The target is a lattice parameter a of 3.8721 Å ± 0.0030 Å for GeSn2C (Pmn2_1). The required pressure is found from PET-OMat-S runs in UPET. The accessible settings are restricted to 0, 1, 2 and 3 GPa.

We begin at 0 GPa and obtain 3.9158 Å.

Because pressure usually shortens the lattice parameters, a value that is too high points to 1 GPa. It gives 3.8934 Å.

The linear estimate is about 2.0 GPa. Its nearest available setting, 2 GPa, returns 3.8719 Å.

With this result within tolerance, the search for 3.8721 Å ends.